One at a time, 12 crystals that contain zinc are calculated with PBEsol in VASP 6.6.1 until one gives a Debye temperature of 518.4 K within 10.0 K.

From earlier calculations, the mean nearest-neighbour distance of every candidate is already known and is given in the following table.

\begin{tabular}{lr}
\hline
candidate & mean nearest-neighbour distance (Å) \\
\hline
Zn2BeSe3 (I-4m2) & 2.345 \\
KZnF3 (cubic perovskite) & 2.197 \\
ZnAlAu (half-Heusler) & 2.594 \\
ZnCdSi2O6 (R3) & 1.842 \\
Zn3Te2Se (P3m1) & 2.542 \\
Zn2GaPN4 (I-4) & 1.787 \\
Zn2CdS3 (I-4m2) & 2.362 \\
MgZnO2 (Cmmm) & 1.948 \\
Ti3Zn2W (P4/mmm) & 2.697 \\
Mg5ZnSe6 (Cmmm) & 2.690 \\
Mg3Zn3TeSe5 (P31m) & 2.492 \\
ZnCdNF (P3m1) & 2.090 \\
\hline
\end{tabular}

Earlier results for crystals that contain zinc indicate that those with a larger mean nearest-neighbour distance mostly have a lower Debye temperature, which is used to guide the search.

We begin with KZnF3, obtaining 423.5 K.

Next is ZnCdNF, whose mean nearest-neighbour distance of 2.090 Å is smaller. Its result is 244.9 K.

The result for ZnCdNF moved away from the target, against the rule of thumb, so mean nearest-neighbour distance is not the only factor. The search continues. Since the value is too low, Zn2GaPN4 is tried next, having a smaller mean nearest-neighbour distance of 1.787 Å. It yields 651.4 K.

Next comes ZnCdSi2O6, whose mean nearest-neighbour distance of 1.842 Å is closest to the linear estimate of 1.886 Å. Its result is 519.5 K.

This identifies the crystal sought, which concludes the search.